At which strain along [010] under uniaxial stress does the transverse strain of TiTa3Si8 (C222) hit -0.8 %, within 0.1 %? We find out by running LAK calculations in VASP 6.6.1. Keep in mind that the calculations can only be done at -2.4, -1.2, +1.2 and +2.4 %.

We start at -1.2 % and get 0.5 %. So far the result is too high. We know that a crystal that is stretched in one direction usually shrinks across it, so that points to +2.4 % as the next setting. It gives -0.8 %. That is inside the tolerance, so the search stops here after two runs.